Question: for which strain along [11-20] under uniaxial stress is the minimum direct gap of MoSe2 (R3m) equal to 2.02 eV, within 0.01 eV? I settle it with calculations at the GLLB-SC level in GPAW 26.7.0. Before these calculations, I relaxed the crystal structures with HSE06+D3. I can only carry out calculations at -3, -2, -1 and 0 % and at no other setting.

I start at -3 %, which gives 2.11 eV. Starting from the extreme setting gave a value that is too high, so I move inward to -2 %. The result is 2.06 eV.

A linear estimate from the last two runs puts the target at about -1.2 %. I use the nearest setting, -1 %, and obtain 2.02 eV. This is within the tolerance, so the search ends here after three runs.